The task is to find, among 13 crystals of space group P6_3/mmc, one whose Debye temperature equals 679.2 K to within 20.0 K. Candidates are calculated one after another with SevenNet-l3i5, using SevenNet 0.13.0. The mean atomic mass is already known for each candidate and is listed in the following table.

| candidate | mean atomic mass (u) |
|---|---|
| V2SnC | 58 |
| ScZn4InO7 | 41 |
| Ti3InN2 | 48 |
| NaLiSe2 | 47 |
| BaNbO3 | 56 |
| TiAg3 | 93 |
| YGaPt2 | 137 |
| Ti3AlN2 | 33 |
| Ni3Pd | 71 |
| Ti3GaN2 | 40 |
| NiPtSi | 94 |
| YGaO3 | 41 |
| CoIrSi | 93 |

Earlier results for crystals of space group P6_3/mmc show that those with a higher mean atomic mass mostly have a lower Debye temperature, and this guides the choice among the candidates. The first candidate is Ti3InN2, whose Debye temperature comes out as 518.4 K. With the value below the target, Ti3AlN2 is chosen for its lower mean atomic mass of 33 u. Its result is 669.3 K. This is the crystal the search was meant to find, and it took two runs to reach it.